# The share of Ru replaced by Pt at which PdRuSi (P-62m) attains a chosen volume per atom

We next determine the share of Ru replaced by Pt that gives PdRuSi (P-62m) a volume per atom of 14.20 Å³, within 0.02 Å³, through a series of PBEsol calculations in VASP. Runs are available at 0, 33.3, 66.7 and 100 % and at no other settings.

The first run, at 66.7 %, gives 14.08 Å³. The result is below the target, but from one run the direction to take is unclear. A run at 33.3 % gives 13.93 Å³.

Following a straight line through the two most recent runs, we expect the target around 93 %. At 100 %, the nearest available setting, we obtain 14.20 Å³. This meets the target of 14.20 Å³ within the tolerance, which concludes the search.